## ScInN2 (P4/mmm): strain along [001] under uniaxial stress for a specified transverse strain

For ScInN2 (P4/mmm), the strain along [001] under uniaxial stress giving a transverse strain of 0.45 %, within 0.04 %, is located through PBE calculations in VASP 6.6.1. The available settings are limited to -1.5, -0.75, +0.75 and +1.5 %. No other values can be run.

At +0.75 %, the result is −0.21 %. The value is too low. Since a crystal that is stretched in one direction usually shrinks across it, the next run uses −0.75 %, which gives 0.22 %.

The last two runs, joined by a straight line, meet the target at roughly −1.55 %. The next run is at −1.5 %: 0.45 %. The result lies within the tolerance, and no further runs are needed.